Locating a crystal with a given minimum optical phonon frequency among crystals that contain cadmium

Which of 12 crystals that contain cadmium has a minimum optical phonon frequency of 65.9 cm⁻¹, within 2.0 cm⁻¹? This is found by calculations with PET-OMat-S in UPET, one candidate at a time. Values of bulk modulus from earlier calculations are available for all candidates. They are shown here.

| candidate | structure | bulk modulus (GPa) |
|---|---|---|
| CdCoC2S6 | R-3 | 57.0 |
| Zn5Cd2Te6S | R3m | 40.1 |
| Mg2ZnCd2Ni | F222 | 62.0 |
| CdCo3O4 | P-4m2 | 116.3 |
| CdCo6Hg2Si3 | Cmmm | 153.7 |
| Be3CdSe2S2 | R3m | 66.2 |
| CdS | wurtzite | 53.0 |
| Be3Cd2TeS4 | R3m | 59.5 |
| CdCu2Pb | Heusler | 68.4 |
| Mg3Zn2CdTe6 | P3m1 | 36.6 |
| MgZnCd2O4 | Amm2 | 104.6 |
| Zn3CdO4 | P-4m2 | 117.7 |

It has been found for crystals that contain cadmium that, where the bulk modulus is higher, the minimum optical phonon frequency is mostly higher as well. This guides the search.

1. A first calculation is made for Mg3Zn2CdTe6. It gives 20.7 cm⁻¹.
2. This is too low. So a crystal with a higher bulk modulus is taken next: CdCo3O4, with 116.3 GPa. It gives 65.9 cm⁻¹.

The search ends with CdCo3O4. Its result, 65.9 cm⁻¹, meets the target of 65.9 cm⁻¹. The total is two runs.